We want a crystal with a substitution energy of 4.2 eV, give or take 0.3 eV, from a set of 13 point defects in crystals that contain nitrogen. Each candidate gets its own PBE calculation in the unnamed plane-wave code. We have the change in volume per atom for all candidates from earlier calculations. They are listed here.

\begin{tabular}{lrrr}
\hline
candidate & crystal structure & defect & change in volume (\%) \\
\hline
Sc3InN4 & Pmm2 & Hg-doped, +2\% biaxial strain in the (001) plane, cell of 32 atoms & 0.89 \\
Zr2Hf2NbN5 & R3m & O-doped, cell of 40 atoms & 0.29 \\
GaIn5N6 & Pmm2 & Se-doped, cell of 24 atoms & 6.18 \\
Ta5NbN3 & Cm & O-doped, cell of 27 atoms & 0.21 \\
CrMo7N8 & Cm & C-doped, cell of 32 atoms & 0.23 \\
AlGa5N6 & P3m1 & Pb-doped, cell of 48 atoms & 2.56 \\
NbMoN2 & P3m1 & Zr-doped, cell of 32 atoms & 0.81 \\
Si3Ge3N8 & Cc & Bi-doped, cell of 28 atoms & 4.71 \\
W3Mo5N8 & Cm & V-doped, cell of 32 atoms & -0.88 \\
AlW2N & P6\_3/mmc & O-doped, cell of 32 atoms & 0.22 \\
ScAlIn2N4 & P-42m & Hg-doped, cell of 32 atoms & 3.15 \\
YScInN3 & Imm2 & Sn-doped, cell of 54 atoms & -0.05 \\
TaMoN2 & P-3m1 & Sn-doped, cell of 32 atoms & 2.35 \\
\hline
\end{tabular}

Among point defects in crystals that contain nitrogen, a larger change in volume per atom has mostly gone with a higher substitution energy in earlier results. That guides the choice here.

The first candidate is O-doped Zr2Hf2NbN5. Its substitution energy comes out at −1.4 eV. The value falls short, so we pick Bi-doped Si3Ge3N8, with a larger change in volume per atom of 4.71 %. Its result is 4.6 eV. That is too high, so next is a crystal with a smaller change in volume per atom. This is Hg-doped ScAlIn2N4, at 3.15 %, and it gives 5.9 eV. Hg-doped ScAlIn2N4 went the wrong way, which shows that the change in volume per atom alone does not settle it. Since the result is too high, we turn to Sn-doped TaMoN2, which has a smaller change in volume per atom (2.35 %). It gives 4.3 eV. Found it after four runs. The search ends.